For 11 crystals that contain niobium, the task is to find one whose density equals 6.9 g/cm³ within 0.2 g/cm³, by calculating the density of single candidates in VASP 6.6.1 with PBEsol.

The mean atomic mass is known for all candidates, as shown in the table.

| candidate | mean atomic mass (u) |
|---|---|
| NbPS4 (I-4) | 42 |
| ZrNb2IrSi4 (Pm) | 73 |
| Nb6AsP5 (Imm2) | 66 |
| Ti2Ta2Nb2C3 (C2/m) | 75 |
| TiNb2MoN4 (P-3m1) | 48 |
| ScNbO4 (P2/c) | 34 |
| TaNbSb4 (P2/m) | 127 |
| ZrNb2SiO8 (Pmm2) | 36 |
| Ti3NbSi8 (Cm) | 38 |
| TiNb3N4 (Pm-3m) | 48 |
| HfNbNi6 (P-6m2) | 78 |

In earlier results for crystals that contain niobium, the mean atomic mass and the density mostly rise together: a higher mean atomic mass goes with a higher density. This trend is used in selecting the next candidate.

The search begins with Ti3NbSi8, giving 4.5 g/cm³. As the last result is too low, Nb6AsP5, with a higher mean atomic mass (66 u), was calculated next and gave 6.9 g/cm³. The target is met by Nb6AsP5, at 6.9 g/cm³. The search required two runs.